Question: which biaxial strain in the (0001) plane gives ZnCd5S6 (R3) a density of 4.880 g/cm³, to within 0.010 g/cm³? Runs with LAMMPS at the Stillinger-Weber level settle it. Runs are available only at -3, -2, -1 and 0 %.

Starting at 0 %, we obtain 4.736 g/cm³. Because stretching a crystal usually lowers its density, a result that is too low points to −1 %. That run gives 4.806 g/cm³. From a straight line through the last two runs, the estimate is −2.1 %. The run at −2 %, nearest to it, gives 4.877 g/cm³. That matches 4.880 g/cm³ within tolerance, so the search stops here, after three runs.